**Finding the share of N replaced by Sb that gives GaIn3N4 (Pm) a chosen mean nearest-neighbour distance**

For GaIn3N4 (Pm), we look for the share of N replaced by Sb at which the mean nearest-neighbour distance equals 2.0540 Å within 0.0020 Å. Each run uses PBEsol in the unnamed plane-wave code. Our calculations admit no settings other than 0, 25, 50, 75 and 100 %.

We begin at 0 % and obtain 2.0494 Å. With the first run at the outermost setting and its value too low, all remaining settings lie on a single side. The calculation therefore continues with 50 %, which yields 2.2457 Å. The target lies between the results at 0 % and at 50 %, so we run next at 25 %, between the two. It gives 2.0607 Å. The settings 0 % and 25 % are neighbours, and the target 2.0540 Å lies between their results, yet neither result falls within the tolerance. The closer of the two is 0 %, with 2.0494 Å. A straight line between the two results reaches the target at about 10 %.